Which of 10 crystals of 5 elements has a band gap within 0.200 eV of 5.393 eV? Candidates are calculated one by one with HSE06 in VASP. Before the present calculations, each structure was relaxed with r2SCAN. The mean atomic mass is already known for every candidate and is listed below.

| candidate | structure | mean atomic mass (u) |
|---|---|---|
| GaAuHg2Se3S | Cm | 117.11 |
| ZnCd2Hg3Te3S3 | Cm | 114.25 |
| Cd2Ag4GeSnS8 | Pm | 69.01 |
| Rb2ZnSeSO6 | R-3m | 40.30 |
| Cu2HgPbSeS3 | Cc | 88.75 |
| Cu2HgGeTe3S | Cm | 101.90 |
| TaAlSiGeO8 | I-4m2 | 36.39 |
| Ba4Y2ScAlSe10 | Cm | 88.27 |
| In2CdSnAs2P2 | Fmm2 | 84.07 |
| Ag2HgGeTe3Se | Ama2 | 118.84 |

The candidates are crystals of 5 elements. For such crystals of 5 elements, earlier results link a higher mean atomic mass with a smaller band gap in most cases. The choice relies on this link.

The first calculation, for ZnCd2Hg3Te3S3, yields a band gap of 0.185 eV.

Since the value is below the target, a crystal with a lower mean atomic mass is chosen next. This is Rb2ZnSeSO6 (40.30 u), which gives 5.495 eV.

With this result the target of 5.393 eV is met, and the search stops after two runs.